**Step by step: setting the mean nearest-neighbour distance of SrGeO3 (cubic perovskite) with the pressure**

At which pressure does the mean nearest-neighbour distance of SrGeO3 (cubic perovskite) reach 2.043 Å? We allow a tolerance of 0.002 Å and find the answer with rigid-ion Morse calculations in LAMMPS. It helps to know from the start that runs are possible only at 0, 5, 10 and 15 GPa and at no setting in between.

We begin at 0 GPa. This first run gives 2.073 Å. At this point the result is too high. Here a basic fact helps us: pressure usually brings the atoms closer together. Following it, we choose 5 GPa for the next run and obtain 2.056 Å. The last two runs define a straight line, and that line reaches the target near 8.8 GPa. The closest setting on offer is 10 GPa. It gives 2.042 Å. This is close enough to the target of 2.043 Å, so the search ends after three runs.